### The mean nearest-neighbour distance of KLiSe (P4/nmm) as a function of pressure

We searched for the pressure that brought the mean nearest-neighbour distance of KLiSe (P4/nmm) to 2.8128 Å, to within 0.0060 Å, using PBEsol calculations in VASP. Only a fixed set of settings was available for the simulations: 0, 1.5, 3 and 4.5 GPa.

A first calculation at 0 GPa yielded 2.8506 Å. The value so far was too high. Since pressure usually brings the atoms closer together, the next run used 3 GPa, which gave 2.7745 Å. The last two runs, joined by a straight line, pointed to roughly 1.5 GPa. At 1.5 GPa, the closest setting on offer, the result was 2.8093 Å. That was close enough to 2.8128 Å, and the search ended after three runs.

The table that follows records all the runs in the order they took place.

| pressure (GPa) | mean nearest-neighbour distance (Å) |
|---|---|
| 0 | 2.8506 |
| 3 | 2.7745 |
| 1.5 | 2.8093 |